We seek the thickness of a film with (111) faces for which the density of states near the Fermi level of Ta (bcc) equals 1.31 states/eV per atom within 0.01 states/eV per atom. The calculations are done with PBE using GPAW 26.7.0 with local orbitals. Calculations could be carried out at 3.8, 6.7, 9.6 and 12.5 Å and at no other settings.

At 3.8 Å, the calculation yields 1.10 states/eV per atom. Since the first setting lies at one end of the range, a result that is too low leaves only one side open. The search moves to 6.7 Å. This run gives 1.20 states/eV per atom.

The last step went the right way but not far enough. The next run is at 9.6 Å, further on. It gives 1.24 states/eV per atom. The target has not yet been reached in this direction. We go on to 12.5 Å. The result is 1.30 states/eV per atom. This value meets the target of 1.31 states/eV per atom within the tolerance. The search is complete.

All runs are collected in the following table. They appear in the order in which they were carried out.

```
thickness (Å),DOS within 0.2 eV of the Fermi level (states/eV per atom)
3.8,1.10
6.7,1.20
9.6,1.24
12.5,1.30
```